Screening crystals of three elements by c-axis Drude plasma energy

We look among 11 crystals of three elements for one whose c-axis Drude plasma energy is 2.9 eV, to within 0.2 eV. Each candidate is calculated separately with PBEsol in the unnamed code.

Known Fermi velocities of the candidates, from earlier calculations:

```
candidate	structure	mean Fermi velocity (×10⁵ m/s)
TiNbGe	P3m1	2.96
Mo2SbAs	P-6m2	4.72
HfNbSi	P3m1	4.46
AgPdSn2	P-3m1	9.90
NbVC2	R-3m	4.87
Zr2AlN	R-3m	4.55
Hf2CO	R-3m	7.22
NbWC2	P-6m2	3.72
NiCu2Ag	P4mm	5.02
TaSiN2	P3m1	2.08
VMoC2	P-3m1	3.15
```

For crystals of three elements, earlier results point one way: a higher Fermi velocity mostly comes with a higher c-axis Drude plasma energy. The choice of candidate follows this. NiCu2Ag first. Its c-axis Drude plasma energy is 5.9 eV. Above target. Next is TaSiN2, with a lower Fermi velocity of 2.08 ×10⁵ m/s. Result: 1.5 eV. On a straight line through the last two points, the target needs a Fermi velocity of roughly 3.02 ×10⁵ m/s. Nearest among those left: TiNbGe, at 2.96 ×10⁵ m/s. It gives 1.4 eV. The rule of thumb fails for TiNbGe: its result moves away from the target. The Fermi velocity is not the whole story, and we keep going. Since that is too low, we pick a crystal with a higher Fermi velocity, namely NbVC2 at 4.87 ×10⁵ m/s. It gives 5.1 eV. A straight line through the last two results puts the target at a Fermi velocity of about 3.73 ×10⁵ m/s. Of the candidates left, NbWC2 comes nearest, at 3.72 ×10⁵ m/s, and gives 2.9 eV. That fits, so the search stops with this crystal after five runs.